The volume per atom of Al4Te2SeS (P3m1) depends on the pressure. We look for the pressure at which it equals 25.1 Å³, within 0.1 Å³. All runs use PBE+D3(BJ) in VASP 6.6.1. The allowed settings are 0, 0.5, 1 and 2 GPa, and no others.

At 0 GPa, the calculation gives 26.6 Å³. Physics helps here: pressure lowers the volume per atom. The current value is too high. So we move to 0.5 GPa. Its result is 26.1 Å³.

The last step went the right way, but not far enough. We continue to 1 GPa. This gives 25.7 Å³. The linear estimate is 1.75 GPa. Of the available settings, 2 GPa is nearest. It yields 25.1 Å³. That completes the search. The answer is 2 GPa, with a value of 25.1 Å³, after four runs.